At which biaxial strain in the (001) plane does Mg2ZnCd4HgTe8 (Imm2) reach a volume per atom of 35.17 Å³, within 0.04 Å³? We answer that by running PBE calculations in the unnamed code. The runs are limited to -1, 0, +1 and +2 %, with nothing in between.

First try: −1 %, which gives 34.70 Å³.
So far the result is too low. The physics helps here: stretching a crystal usually gives it more volume. Following that, we pick 0 %, which comes out at 34.96 Å³.
A straight line through the last two runs hits the target at about +0.8 %. The nearest setting we can use is +1 %, which gives 35.20 Å³.
So we're within the tolerance, and that ends the search.